The aim here is to find the biaxial strain in the (0001) plane at which TiSe2 (CdI2 type) has a volume per atom of 21.304 Å³, within 0.060 Å³, using PBE+D3(BJ) calculations in VASP. The workflow supports runs at the following settings only: 0, +1, +2 and +3 %.

We start at +1 %, which gives 20.807 Å³. At this point the result is too low. It is known that stretching a crystal usually gives it more volume, so the search moves to +3 %, obtaining 21.429 Å³. The target is enclosed by the results at +1 % and +3 %. An intermediate setting, +2 %, returns 21.122 Å³. The search ends without a match. Settings +2 % and +3 % are adjacent and bracket 21.304 Å³, yet both results fall outside the tolerance. Of the two, +3 % comes closest with 21.429 Å³, and linear interpolation places the target at roughly +2.6 %.